# Selecting from crystals that contain rubidium by minimum direct gap

We search 13 crystals that contain rubidium for a minimum direct gap of 9.83 eV, within 0.30 eV, with one PBE0@PBE calculation in GPAW per candidate. Before the calculations, each structure was relaxed with PBEsol. The table gives the known mean atomic mass of each candidate.

```
candidate  structure  mean atomic mass (u)
Rb4PdPtC4      P-3m1                    69
Rb2S            Pnma                    68
Rb4SnS4        P-43m                    65
RbNaI2O8        R-3m                    41
RbLaAsCl         R3m                    84
RbLiTa2O6        R32                    55
RbKCl2          R-3m                    49
RbNaMg2F6     P4/mmm                    27
RbH        rock salt                    43
Rb3Sb2Cl9       P321                    58
RbI        rock salt                   106
CsRbSnCl6      F-43m                    61
RbKMg2F6      P4/mmm                    29
```

Previous results for crystals that contain rubidium link a higher mean atomic mass mostly to a smaller minimum direct gap, and the choice is based on this. The search begins with Rb4PdPtC4, with a minimum direct gap of 3.04 eV. The value falls short of the target, so RbNaMg2F6, with a lower mean atomic mass of 27 u, comes next and gives 9.98 eV. It is thus the crystal sought, identified after two runs.